For TiNbAlRu (F-43m), the question is what pressure gives a mean nearest-neighbour distance of 2.7419 Å, within 0.0020 Å. Runs at different settings were calculated in VASP with PBE. Only a fixed set of settings is available for the runs, namely 0, 2.5, 5, 7.5 and 10 GPa.

At 7.5 GPa, the first calculation gives 2.7054 Å. At this stage the value is too low. Since pressure usually brings the atoms closer together, the search moved to 2.5 GPa, and the calculation there gave 2.7294 Å. A straight line through the last two runs reaches the target at about −0.1 GPa. The nearest setting available is 0 GPa, which gives 2.7426 Å. This meets the target: at 0 GPa, the value is 2.7426 Å, after three runs in total.